We sought, among 11 films that contain oxygen, a crystal with an electron affinity of 4.22 eV, within 0.06 eV. The electron affinity was calculated for one candidate at a time with vdW-DF-C09 in SIESTA 5.4.2. All calculations used structures that had been relaxed beforehand with PBE. For reference, the values of band gap obtained in earlier calculations are summarised below for all candidates.

| candidate | crystal structure | film | band gap (eV) |
|---|---|---|---|
| TiWO5(100) | Pmn2_1 | 3.8 Å | 2.6 |
| ScInO3(100) | C2/m | 5.8 Å | 1.8 |
| ZrTiO4(001) | P2/c | 7.7 Å | 2.4 |
| ZrHfO4(100) | I-4m2 | 6.0 Å | 3.5 |
| TaNO(001) | P2_1/c | 5.2 Å | 1.7 |
| CdSn2O3(100) | C2/m | 13.7 Å | 1.2 |
| CrAuO2(11-20) | R-3m | 6.1 Å | 0.2 |
| MgSiO3(001) | – | 7 Å, O at the surface | 3.2 |
| Mg3Si3S2O7(001) | – | 7 Å, S at the surface | 1.6 |
| NaLuO2(001) | I4_1/amd | 7.5 Å | 3.1 |
| Mg3Si3Se2O7(001) | – | 7 Å, Se at the surface | 1.0 |

Earlier results for films that contain oxygen show that those with a larger band gap mostly have a smaller electron affinity, and this trend was used to guide the choice of candidates.

We began with ZrHfO4(100), obtaining an electron affinity of 2.89 eV.

As the result falls short of the target, we turned to ZrTiO4(001), whose band gap is smaller (2.4 eV). The calculated value is 3.61 eV.

A linear estimate from the two most recent results places the target near a band gap of 1.5 eV. The nearest remaining candidate is Mg3Si3S2O7(001), with 1.6 eV, which yields 4.36 eV.

A straight line through the last two results puts the target at a band gap of about 1.7 eV. Of the remaining candidates, TaNO(001) comes closest (1.7 eV), and it gives 4.59 eV.

That TaNO(001) lies further from the target than expected shows that the band gap is not all that matters. Since the result is too high, a candidate with a larger band gap was selected, namely ScInO3(100) (1.8 eV), which gives 4.21 eV.

This is the crystal sought, identified after five runs.